**Screening crystals that contain nitrogen for a target Young's modulus**

Target: a Young's modulus of 137.33 GPa, within 9.00 GPa, among 8 crystals that contain nitrogen. Each candidate is calculated with PET-OMAD-S in UPET, one after the other.

Earlier calculations give the formation energy of each candidate, listed below.

| candidate | structure | formation energy (eV/atom) |
|---|---|---|
| LuScIn2N4 | Cm | -0.82 |
| AlGaIn2N4 | P3m1 | -0.44 |
| HfTa2CN2 | P3m1 | -1.20 |
| Mg4HfN4 | P-43m | -0.84 |
| Pb2HN | R-3m | 0.49 |
| Ga2In5N7 | R3m | -0.12 |
| ZrHfNbN3 | Imm2 | -1.71 |
| ZrTi5N6 | C2/m | -1.93 |

Earlier results for crystals that contain nitrogen show that those with a higher formation energy mostly have a lower Young's modulus. The search uses this to choose the next candidate.

The search starts with Mg4HfN4, which gives 181.17 GPa.

Since the value is above the target, a crystal with a higher formation energy is chosen next. This is AlGaIn2N4, at -0.44 eV/atom, and it gives 178.75 GPa.

With the value too high, Ga2In5N7 follows, with a higher formation energy of -0.12 eV/atom. It yields 150.61 GPa.

The result is too high, so the next candidate has a higher formation energy: Pb2HN, with 0.49 eV/atom. It gives 105.18 GPa.

The search ends without a match. Based on the results so far and the rule that guided the search, the wanted crystal should have a formation energy between -0.12 eV/atom and 0.49 eV/atom, but none of the untried candidates falls in this range. The closest result came from Ga2In5N7, with 150.61 GPa.